Task: find the pressure at which the density of LiMg2Mn3O8 (R3m) reaches 4.21 g/cm³, within 0.02 g/cm³. Calculations with PBEsol in VASP answer this. The available settings are 0, 5, 10 and 15 GPa, and nothing in between can be run.

At 5 GPa, the first result is 4.34 g/cm³.

The value so far is too high. Since pressure raises the density, the next setting is 0 GPa. It gives 4.21 g/cm³. Close enough to 4.21 g/cm³. The search stops after two runs.